We ask at which shear strain between [0001] and [11-20] the minimum direct gap of MgSe (wurtzite) reaches 3.47 eV, within 0.01 eV, and answer this with HSEsol calculations in VASP. The crystal structures entering these calculations had been relaxed with PBEsol in a prior step. It should be kept in mind that the calculations were restricted to 0, +1.8, +3.6 and +5.4 %.

Starting at 0 %, the result is 3.52 eV.
With the extreme setting already giving too high a value, the search can only proceed in one direction. The next run therefore uses +1.8 %, and the value it gives is 3.51 eV.
The last step went in the right direction but not far enough, so the next run goes further, to +3.6 %. It gives 3.47 eV.
That result is close enough to the target, so no further runs are needed. In total the search took three runs.